The question is at which pressure the maximum zone-centre phonon frequency without LO shift of Ca2SbPO6 (Fm-3m) reaches 792.9 cm⁻¹, within 4.0 cm⁻¹. I answered it with PBE calculations in VASP 6.6.1. The setup allows runs at 0, 4, 8 and 12 GPa and at no other settings.

I started at 12 GPa, which gives 843.0 cm⁻¹. With the first run at the limit of the range giving a value that was too high, every remaining setting lies on one side of it. Next in line was 8 GPa, which gave 819.5 cm⁻¹.

The last two runs give a linear estimate of about 3.5 GPa. The next run is at 4 GPa, the nearest setting, and gives 793.7 cm⁻¹. That is within the tolerance of the target, so the search ends here.